Search over strain along [100] under uniaxial stress for a target volume per atom of Si2GeSn (Pmma)

The strain along [100] under uniaxial stress is sought at which the volume per atom of Si2GeSn (Pmma) comes to 24.708 Å³, to within 0.010 Å³. Runs use PBE with CP2K. The entries for this crystal cover -0.8, 0, +0.8 and +1.6 % and no other settings.

The search begins at 0 % with a result of 24.781 Å³. The last result is too high. As stretching a crystal usually gives it more volume, the next candidate is -0.8 %, whose run gives 24.709 Å³. This value is close enough to 24.708 Å³, so no further runs are needed. Total: two runs.